Which strain along [100] under uniaxial stress gives Cd2SeS (P-4m2) a uniaxial stress of -0.5 GPa, within 0.1 GPa? Each run is a PET-OMat-S calculation in UPET. Calculations can be done at -2, -1, +1 and +2 % only.

Starting at +2 %, the result is 0.9 GPa. So far the result is too high. Because more stretching needs more tensile stress, the search moves to -1 %. The result there is -0.5 GPa. That lies close enough to the target of -0.5 GPa, and the search stops here after two runs.